Calculations with PET-MAD-S 1.6 in UPET are used to find the strain along [001] under uniaxial stress at which the volume per atom of Mg2GeSnN4 (Pc) comes to 12.98 Å³, allowing a deviation of 0.01 Å³. Calculations can be performed only at the following settings: -2, -1, 0, +1 and +2 %.

The search begins at 0 %, where the value obtained is 12.86 Å³. At this stage the result is too low. It is known that stretching a crystal usually gives it more volume, and the search therefore moves to +1 %, where the value is 12.92 Å³.

A straight line through the last two runs reaches the target at about +2.0 %. The nearest available setting is +2 %, which gives 12.98 Å³. The target is reached at +2 %, with 12.98 Å³. A total of three runs was needed.